The task is to find, among 12 oxygen-doped crystals that contain nitrogen, a crystal with a substitution energy of 2.03 eV, within 0.10 eV. Each candidate is calculated in turn with PBEsol in GPAW.

Here is the distance to the site's neighbours of each candidate, as found in earlier calculations.

```
candidate  crystal structure                     defect  mean distance to neighbours (Å)
Si3Ge3N8                  Cc  O-doped, cell of 28 atoms                           1.8974
AlB5N6                    R3  O-doped, cell of 48 atoms                           1.5731
Si2GeN4               P2_1/m  O-doped, cell of 28 atoms                           1.8942
ZrN                rock salt  O-doped, cell of 32 atoms                           2.3544
ScInN2                P4/mmm  O-doped, cell of 32 atoms                           2.3328
Ge5SnN8                 R-3m  O-doped, cell of 28 atoms                           2.1096
MoN                   P6_3mc  O-doped, cell of 32 atoms                           2.2211
AlN                rock salt  O-doped, cell of 32 atoms                           2.0977
Si3N4                 P6_3/m  O-doped, cell of 28 atoms                           1.8089
BN               zinc blende  O-doped, cell of 54 atoms                           1.6520
Ge3N4                  Fd-3m  O-doped, cell of 28 atoms                           2.0632
SiGe5N8                   Pm  O-doped, cell of 28 atoms                           1.9132
```

In earlier results for oxygen-doped crystals that contain nitrogen, distance to the site's neighbours and substitution energy mostly move in opposite directions: a larger distance to the site's neighbours tends to mean a lower substitution energy.

1. Our first calculation is for O-doped MoN, and it gives a substitution energy of -1.06 eV.
2. Since the result is below the target, we pick a crystal with a smaller distance to the site's neighbours, namely O-doped BN (1.6520 Å). It gives 2.07 eV.

That lies close enough to 2.03 eV, so this is the crystal the search was meant to find.